The target is an effective electron mass of 0.177 mₑ, within 0.020 mₑ. There are 10 crystals that contain nitrogen to choose from. Each is calculated in turn with PBEsol in VASP. Earlier calculations report the minimum direct gap for all candidates. The values are collected in the following table.

| candidate | structure | minimum direct gap (eV) |
|---|---|---|
| HfSi2Ge3N8 | C2 | 1.850 |
| ZnGeN2 | I-42d | 1.601 |
| ScAl2N3 | Cm | 3.024 |
| Al2B3N5 | R3m | 3.535 |
| RbYCdN2 | P222 | 0.373 |
| Cu2SeC2SN2 | Pm | 2.076 |
| GePN3 | Amm2 | 1.059 |
| Bi4NClO4 | C2/m | 0.588 |
| Y2AlN3 | R3 | 2.463 |
| CaLi4N2 | I4_1/amd | 1.573 |

Earlier results for crystals that contain nitrogen show a trend. Those with a larger minimum direct gap mostly have a larger effective electron mass. We use this to guide the choice. The search begins with Al2B3N5. Its effective electron mass is 0.442 mₑ. Since the value is too high, we move to a smaller minimum direct gap. The candidate is ScAl2N3 (3.024 eV), which gives 0.789 mₑ. This goes against the rule of thumb. ScAl2N3 moved the result away from the target, so other factors besides the minimum direct gap matter. The search continues. Since the value is too high, we move to a smaller minimum direct gap. The candidate is ZnGeN2 (1.601 eV), which gives 0.171 mₑ. This matches the target of 0.177 mₑ. The search stops with this crystal.